This search goes through 11 point defects in crystals that contain antimony looking for a change in volume per atom of -0.415 %, within 0.100 %. We run GFN1-xTB in tblite on one candidate at a time.

Earlier calculations already give the distance to the site's neighbours of each candidate, listed below.

```
candidate      crystal structure                      defect  mean distance to neighbours (Å)
Al3Ga3SbAs5                 P3m1   P-doped, cell of 36 atoms                           2.4223
Ga8SbAs7                     R3m  Pb-doped, cell of 48 atoms                           2.7949
Al4SbAsP2                    R3m  Te-doped, cell of 32 atoms                           2.6208
Al4Ga4SbAs7                   Pm  Zn-doped, cell of 32 atoms                           2.5429
Al5GaSbAs3P2                  Cm                      10% Zn                           2.6519
Al6SbAs2P3                  P3m1                      25% Si                           2.4809
Al4SbAs2P                  P-42m   N-doped, cell of 64 atoms                           2.0238
Al3Ga3SbAs3P2               P31m  Si-doped, cell of 36 atoms                           2.3780
Ga6SbAs5                    P3m1  Si-doped, cell of 36 atoms                           2.3879
Al6SbAsP4                     Cm  Se-doped, cell of 36 atoms                           2.5152
Al3Ga4SbAs6                I-4m2                     8.33% C                           2.0971
```

For point defects in crystals that contain antimony, past results suggest that a larger change in volume per atom usually comes with a larger distance to the site's neighbours. We pick candidates with that in mind.

The search opens with Te-doped Al4SbAsP2. Its change in volume per atom is 0.802 %. The result is above the target, so the next pick has a smaller distance to the site's neighbours. That is P-doped Al3Ga3SbAs5, with 2.4223 Å, and it gives -0.393 %. This crystal meets the target of -0.415 %, which completes the search.